Here I looked for the strain along [11-20] under uniaxial stress that gives ScGaO3 (R-3) a volume per atom of 10.596 Å³, allowing a deviation of 0.005 Å³. All runs used PBEsol in VASP. One thing to be aware of is that the setting cannot be varied freely. Runs are possible at -1.5, -0.75, 0, +0.75 and +1.5 % and at no other values.

A first run at 0 % gives 10.643 Å³. The current result is too high, and stretching a crystal usually gives it more volume. Putting those two together, the next setting to try was -0.75 %. It gave 10.620 Å³. A straight line through the last two runs reaches the target at about -1.53 %. The nearest setting available is -1.5 %, which gives 10.598 Å³. Since this is within the tolerance, the search is finished, with three runs in total.